Task: find the strain along [100] under uniaxial stress at which the volume per atom of ZrHfMo4O16 (C2/m) reaches 16.462 Å³, within 0.020 Å³. Calculations use PBEsol in VASP. The available settings are limited to 0, +1, +2 and +3 %, and no runs are possible in between.

Starting at 0 %, the result is 16.301 Å³. The result so far is too low, and stretching a crystal usually gives it more volume. On that basis the search continues with +2 %, which returns 16.658 Å³. A straight line through the two latest points meets the target near +0.9 %, so +1 % is chosen. Result: 16.474 Å³. This is within tolerance of the target, and the search ends.

The table below lists all runs described above, in the order in which they were made.

| strain (%) | volume per atom (Å³) |
|---|---|
| 0 | 16.301 |
| 2 | 16.658 |
| 1 | 16.474 |